VASP 6.6.1 calculations with PBE+D3(BJ) guide the search. The target is a volume per atom of 21.50 Å³ for SnS2 (CdI2 type), within 0.05 Å³. We vary the biaxial strain in the (0001) plane. We can run the calculation only at -3.6, -2.4, -1.2 and 0 %.

Run one uses 0 % and yields 22.52 Å³. Our current result is too high. Because stretching a crystal usually gives it more volume, we choose -2.4 % next. That run gives 21.88 Å³.

We draw a straight line through the last two results. It hits the target near -3.8 %. We run at -3.6 %, the closest setting, and get 21.53 Å³. This lies within the tolerance of the target, so the search ends.